This search looks among 14 crystals that contain mercury for a c-axis Drude plasma energy of 5.62 eV within 0.20 eV. Candidates are taken one by one, and each is calculated with PBEsol in VASP. For each candidate, the volume per atom is available from earlier calculations:

```
candidate,structure,volume per atom (Å³)
GaHgTe2,R-3m,25.70
Ba2SrHg3,P-3m1,32.88
Sr2CaHg3,P-3m1,28.77
SrCa2Hg3,P-3m1,27.34
NaHg2,P6/mmm,23.35
CdHg2,P6/mmm,22.97
BaSr2Hg3,P-3m1,31.55
LaHg2,P6/mmm,25.15
SrHg,CsCl type,30.22
LiHg2,P6/mmm,20.73
HgPd,P4/mmm,17.06
InHg,R-3m,24.61
BaHg,CsCl type,34.16
Hf2Hg,I4/mmm,20.94
```

Among crystals that contain mercury, a larger volume per atom has mostly gone with a lower c-axis Drude plasma energy in earlier results. This guides which candidate to try next. We start with CdHg2, which gives 8.89 eV. The value is too high. BaSr2Hg3, whose volume per atom is larger at 31.55 Å³, comes next and gives 4.35 eV. We next take Sr2CaHg3, whose volume per atom of 28.77 Å³ is closest to the linear estimate of 29.15 Å³ from the last two results. It gives 4.90 eV. A linear estimate from the last two results places the target near a volume per atom of 25.13 Å³. The nearest remaining candidate is LaHg2 (25.15 Å³), which yields 6.33 eV. From a straight line through the two most recent results, the target corresponds to a volume per atom of about 26.95 Å³. The closest remaining crystal is SrCa2Hg3 (27.34 Å³), with a result of 5.25 eV. A linear estimate from the last two results places the target near a volume per atom of 26.59 Å³. The nearest remaining candidate is GaHgTe2 (25.70 Å³), which yields 5.50 eV. This matches the target of 5.62 eV within the tolerance, so this crystal is the one we were looking for, found after six runs.